This section looks for the biaxial strain in the (0001) plane at which the strain normal to the plane of NiCuSe2 (P3m1) comes to 2.21 % (to within 0.20 %). The calculations use PET-OMat-S in UPET 0.3.1. A run may be requested at -2, -1, +1 and +2 %, but not at any other setting.

The first run, at -1 %, gives 0.93 %.

The value so far is too low. Since a crystal that is stretched in a plane usually gets thinner across it, the next setting to try is -2 %, which gives 2.09 %. That is close enough to the target to count, and the search ends here.